The minimum direct gap of crystals that contain zinc: looking for a target value

The question in this section is which of 10 crystals that contain zinc has a minimum direct gap of 1.9 eV, to within 0.1 eV. The minimum direct gap was calculated one candidate at a time with HSE06@PBE in GPAW. Prior to the calculations reported here, each structure was relaxed with PBE.

The table below gives the mean atomic mass of every candidate, which was known beforehand.

| candidate | structure | mean atomic mass (u) |
|---|---|---|
| MgZn3Te4 | Pmm2 | 91.4 |
| Zn4S3O | P-43m | 46.7 |
| CaZn2TeS2 | Imm2 | 60.4 |
| ZnSnO3 | R-3 | 46.4 |
| Zn3CdF8 | Pm-3m | 38.4 |
| Mg4ZnS5 | I4/m | 32.3 |
| Zn5Cd3O8 | Pm | 49.5 |
| Ba4Zn2Bi2AsP | Cm | 120.4 |
| MgZn2O3 | Cm | 33.8 |
| Zn2SiSnO6 | R3 | 37.4 |

Among crystals that contain zinc, previous results show that the minimum direct gap is mostly smaller where the mean atomic mass is higher, so the choice was guided by the mean atomic mass.

The calculation for ZnSnO3, the first candidate, gives 3.1 eV. Since the result is too high, I moved to CaZn2TeS2, whose mean atomic mass is higher at 60.4 u, and this gives 1.6 eV. The last two results give a linear estimate of about 57.6 u for the mean atomic mass. Among those left, Zn5Cd3O8 comes nearest at 49.5 u, and its result is 1.7 eV. The result falls short of the target, so Zn4S3O was chosen for its lower mean atomic mass (46.7 u). It gives 2.2 eV. The search therefore ended without a match. On the basis of the results so far and the rule guiding the search, the crystal being sought should have a mean atomic mass between 46.7 u and 49.5 u, yet none of the untried candidates falls within that range. The closest result was that of Zn5Cd3O8, at 1.7 eV.